The question here is which of the 11 crystals of the CsCl type comes to a density of states near the Fermi level of 0.41 states/eV per atom, to within 0.05 states/eV per atom. Calculations are done one candidate at a time, with PBEsol in Elk 10.4.9. All structures were relaxed with r2SCAN in an earlier step, and were not relaxed again for these calculations.

Each candidate's mean atomic mass, known in advance, is as follows.

| candidate | mean atomic mass (u) |
|---|---|
| AlPd | 66.70 |
| NbRu | 96.99 |
| PtRu | 148.07 |
| LaZn | 102.14 |
| AgW | 145.86 |
| LaCd | 125.66 |
| ZrRu | 96.15 |
| LaIn | 126.86 |
| AlNi | 42.84 |
| MgPd | 65.36 |
| ScRu | 73.01 |

Earlier results for crystals of the CsCl type show that those with a higher mean atomic mass mostly have a higher density of states near the Fermi level, and this guided the choice of candidates. LaIn is calculated first and gives 0.60 states/eV per atom. As the result exceeds the target, the next candidate has a lower mean atomic mass. LaZn (102.14 u) yields 1.06 states/eV per atom. Contrary to the rule of thumb, LaZn ended up further from the target. Evidently mean atomic mass is not all that counts. The search goes on. To bring the value down, a candidate with a lower mean atomic mass is needed. MgPd, whose mean atomic mass is 65.36 u, gives 0.45 states/eV per atom. As this is close enough to the target of 0.41 states/eV per atom, no further crystals were examined.